Screening crystals of two elements by Young's modulus

One at a time, 16 crystals of two elements are calculated with MACE-MPA-0 in MACE 0.3.16 until one reaches a Young's modulus of 129 GPa, within 10 GPa.

Earlier calculations give the mean nearest-neighbour distance of each candidate:

| candidate | structure | mean nearest-neighbour distance (Å) |
|---|---|---|
| Mn2W | P6_3/mmc | 2.46 |
| Re3Mo | Pmm2 | 2.77 |
| NbP | rock salt | 2.48 |
| Al7Ag | Pmmm | 2.84 |
| HfSi2 | Cmcm | 2.57 |
| FeCo7 | Pmm2 | 2.48 |
| PdSi | Pnma | 2.46 |
| Ta6C5 | C2/m | 2.16 |
| RhPb | P6/mmm | 2.81 |
| SrBr2 | fluorite | 3.22 |
| GdB6 | Pm-3m | 1.84 |
| PaN | NiAs type | 2.50 |
| Ni3Au | Cu3Au type | 2.62 |
| CuPt | P4/mmm | 2.66 |
| HfO2 | P2_1/c | 2.08 |
| In3Au2 | P-3m1 | 2.87 |

Among crystals of two elements, earlier results link a larger mean nearest-neighbour distance to a lower Young's modulus in most cases. The search uses this.

The first run, on SrBr2, yields 22 GPa. This is too low, so the next candidate has a smaller mean nearest-neighbour distance: Al7Ag, at 2.84 Å. It gives 65 GPa. A straight line through the last two results puts the target at a mean nearest-neighbour distance of about 2.27 Å. Of the remaining candidates, Ta6C5 comes nearest, at 2.16 Å, and gives 434 GPa. Linear estimate: a mean nearest-neighbour distance of about 2.72 Å. Nearest remaining candidate: Re3Mo, at 2.77 Å, giving 129 GPa. With this result, the crystal sought is found after four runs.